Which of 11 crystals of two elements has an effective electron mass of 0.374 mₑ, within 0.020 mₑ? We calculate the effective electron mass for one candidate at a time. Each run uses HSE06 in the unnamed code. The minimum direct gap of each candidate was calculated earlier. The next table gives these values.

| candidate | structure | minimum direct gap (eV) |
|---|---|---|
| Na3P | ReO3 type | 1.1 |
| BeSe | NiAs type | 3.3 |
| SiS2 | C222_1 | 3.8 |
| Cu3P | ReO3 type | 1.4 |
| SiO2 | C222_1 | 7.4 |
| ZnS | wurtzite | 3.3 |
| Ga4C3 | R-3m | 2.1 |
| SiS2 | I-42d | 4.4 |
| PbSe | rock salt | 0.8 |
| ZnTe | R3m | 2.2 |
| GeS2 | I-42d | 3.9 |

Earlier results for crystals of two elements show a trend. Those with a larger minimum direct gap mostly have a larger effective electron mass. We use this to choose the next candidate.

First comes GeS2. The calculated effective electron mass is 0.738 mₑ. The result is above the target. The next candidate should have a smaller minimum direct gap. We take Cu3P, whose minimum direct gap is 1.4 eV. It gives 0.296 mₑ. Draw a straight line through the last two points. It meets the target at a minimum direct gap of about 1.8 eV. We take Ga4C3, with 2.1 eV, which gives 0.216 mₑ. Here the rule of thumb does not hold. The result for Ga4C3 went the wrong way. The minimum direct gap is not the only thing that counts. We try further candidates. We are below the target. Next is BeSe, with a larger minimum direct gap of 3.3 eV. Its result is 0.372 mₑ. The tolerance is met. We have found the crystal we were looking for.